Adjusting biaxial strain in the (10-10) plane to reach a target volume per atom for Ba2BiSbO6 (R-3)

Which biaxial strain in the (10-10) plane gives Ba2BiSbO6 (R-3) a volume per atom of 15.30 Å³, within 0.02 Å³? Each run is a PBEsol calculation in the unnamed code. Calculations can be done at -1.6, -0.8, 0, +0.8 and +1.6 % only.

First run at +0.8 %: 15.59 Å³. The last result is too high, and stretching a crystal usually gives it more volume. The next run therefore uses 0 % and gives 15.55 Å³. The last step moved toward the target but fell short, so -0.8 % is next. It gives 15.43 Å³. The last two points put the target near -1.67 % on a straight line. Run at -1.6 %, the nearest available, gives 15.30 Å³. That lies close enough to the target of 15.30 Å³, and the search stops here after four runs.

The table gives every run in the order it was carried out.

```json
[
  {"strain (%)": 0.8, "volume per atom (Å³)": 15.59},
  {"strain (%)": 0, "volume per atom (Å³)": 15.55},
  {"strain (%)": -0.8, "volume per atom (Å³)": 15.43},
  {"strain (%)": -1.6, "volume per atom (Å³)": 15.30}
]
```